Which of the point defects in crystals that contain selenium has the wanted change in volume per atom

Here, 12 point defects in crystals that contain selenium are candidates, and the task is to find one whose change in volume per atom is 0.815 %, within 0.100 %. Change in volume per atom is calculated for each in turn with SevenNet-l3i5+D3(BJ) in SevenNet.

Values of the distance to the site's neighbours from earlier calculations are collected below for all candidates.

\begin{tabular}{lrrr}
\hline
candidate & crystal structure & defect & mean distance to neighbours (Å) \\
\hline
Ga4TeSe3 & P6\_3mc & 4.17\% Ge & 2.5145 \\
Mo2Se3S & P3m1 & I-doped, cell of 36 atoms & 2.7033 \\
Sn3SeS5 & P3m1 & 5\% Cl & 2.7656 \\
Sn4Se5S3 & Pm & P-doped, cell of 24 atoms & 2.5850 \\
Ga4Te2SeS & P3m1 & Sn-doped, cell of 32 atoms & 2.7600 \\
Ga3InTeSe3 & P3m1 & Br-doped, −0.75\% biaxial strain in the (0001) plane, cell of 32 atoms & 2.6745 \\
Cd3Hg3Te4Se2 & P3m1 & Ga-doped, cell of 36 atoms & 2.5715 \\
Ga2In2Se3S & P3m1 & 16.7\% As & 2.4284 \\
W3MoTe2Se6 & P3m1 & Sb-doped, cell of 36 atoms & 2.7007 \\
GaCuSe2 & I-42d & 6.25\% Tl & 2.6667 \\
Ga3InSe4 & P3m1 & 6.25\% Sb, −1\% biaxial strain in the (0001) plane & 2.8098 \\
HfSnSe4 & P-3m1 & V-doped, cell of 24 atoms & 2.5334 \\
\hline
\end{tabular}

For point defects in crystals that contain selenium, earlier results indicate that the change in volume per atom is mostly larger where the distance to the site's neighbours is larger, which informs the choice of candidate.

For the first candidate, Br-doped Ga3InTeSe3, the result is -0.239 %. Sn-doped Ga4Te2SeS follows, as its distance to the site's neighbours of 2.7600 Å is larger and the last result was too low. The result is 0.845 %. This matches the target of 0.815 % within the tolerance, and after two runs the crystal sought has been found.